r2SCAN calculations in VASP are used to find the strain along [100] under uniaxial stress at which HfTi2WO8 (Pm) has a density of 7.34 g/cm³, to within 0.01 g/cm³. Only the settings -4.5, -3, -1.5 and 0 % are open for runs.

First run at −1.5 %: 7.27 g/cm³. The value so far is too low. Since stretching a crystal usually lowers its density, the next setting is −4.5 %, which gives 7.34 g/cm³. This meets the target within the tolerance, and no further runs are needed.